I need the thickness of a film with (0001) faces at which Li2AuP (P6_3/mmc) has a work function of 1.923 eV, with a tolerance of 0.020 eV. To find it I ran PBEsol calculations in VASP at several settings. Structural relaxation was done separately, with PBE, before the calculations reported here. The settings open to me are 3.9, 7.8, 11.7 and 15.6 Å. Nothing in between can be run.

My first setting was 11.7 Å, which gives 1.964 eV. The result lies above the target. To see which way the value moves, I made a second run at 7.8 Å. It comes out at 1.909 eV. The result is within tolerance of the target, so no further runs are needed. Total: two runs.